The task is to find a volume per atom of 23.2 Å³, within 0.7 Å³, among 10 crystals that contain indium. Candidates are calculated one at a time using PBE+rVV10L in VASP. For every candidate, the mean atomic mass is known beforehand and given below.

\begin{tabular}{lrr}
\hline
candidate & structure & mean atomic mass (u) \\
\hline
Ga3InTe4 & P3m1 & 104 \\
Sc2InN3 & P-3m1 & 41 \\
InAs & Immm & 95 \\
InAlN2 & P3m1 & 42 \\
Ti3InN4 & Pm-3m & 39 \\
InBi & Pmmn & 162 \\
NaInO & P4/mmm & 51 \\
Ga3InSe4 & P3m1 & 80 \\
InAg & WC type & 111 \\
Sc2In & P6\_3/mmc & 68 \\
\hline
\end{tabular}

Candidates are chosen using a trend seen in earlier results for crystals that contain indium. Those with a higher mean atomic mass mostly show a larger volume per atom.

First, Sc2InN3: the result is 11.9 Å³. To raise the value, the next candidate has a higher mean atomic mass. This is Ga3InTe4 at 104 u, giving 32.3 Å³. From the last two results, a linear estimate points to a mean atomic mass of roughly 76 u. Among those left, Ga3InSe4 is closest with 80 u. It returns 26.6 Å³. A straight line through the last two results puts the target at a mean atomic mass of about 66 u. Of the remaining candidates, Sc2In comes nearest (68 u), and it gives 23.0 Å³. This crystal falls within the tolerance and is therefore the match. The search took four runs.